# Finding the strain along [001] under uniaxial stress for a set minimum direct gap in WSnO5 (Pm)

Runs with PBE in CP2K determine the strain along [001] under uniaxial stress at which WSnO5 (Pm) has a minimum direct gap of 1.27 eV, within 0.01 eV. Only the settings 0, +1.2, +2.4 and +3.6 % are available for this search.

Starting at +3.6 %, the calculation gives 1.00 eV. The first result, from a setting at the end of the range, lies below the target. The remaining settings all lie on one side, and the search picks +1.2 % from them. This run returns 1.17 eV.

A straight line through the two latest results meets the target near −0.2 %. The closest available setting is 0 %, which gives 1.27 eV. This meets the target of 1.27 eV within the tolerance, so no further run follows.